This section finds the share of P replaced by Sb giving In5As3P2 (C2) a lattice parameter c of 9.717 Å, within 0.020 Å, using PET-MAD-S 1.6 calculations in UPET. Calculations are available only at 0, 25, 50, 75 and 100 %.

At 75 %, the first calculation yields 9.807 Å. Since the result exceeds the target and one run cannot show the trend, 50 % is tried next. Result: 9.716 Å. This is within the tolerance, and the search ends.